## A crystal with the target effective hole mass among sheets that contain antimony

Which of these 12 sheets that contain antimony has an effective hole mass of 2.731 mₑ, within 0.060 mₑ? I answered this with PBE calculations in VASP, one candidate after another.

For reference, here is the minimum direct gap of every candidate from earlier calculations.

| candidate | minimum direct gap (eV) |
|---|---|
| YSnSbTe4 | 0.6 |
| GaBi2SbTe6 | 0.6 |
| BiSbI6 | 2.5 |
| SbI3 | 2.4 |
| LaSnSbTe4 | 0.7 |
| ScSbTe3 | 0.9 |
| ScSnSbTe4 | 0.6 |
| ScBi2SbTe6 | 1.2 |
| InSbSe3 | 1.2 |
| ScSbSe3 | 1.4 |
| GaSbSe3 | 1.1 |
| GaSb3Te4Se2 | 0.6 |

Among sheets that contain antimony, a larger minimum direct gap has mostly gone with a larger effective hole mass in earlier results, so I let that guide which candidate to try.

The first candidate is GaSb3Te4Se2, and its effective hole mass comes out as 0.528 mₑ. Too low, so I move to a larger minimum direct gap and pick BiSbI6 (2.5 eV). The result is 2.744 mₑ. I stopped here, since this crystal fits the target of 2.731 mₑ.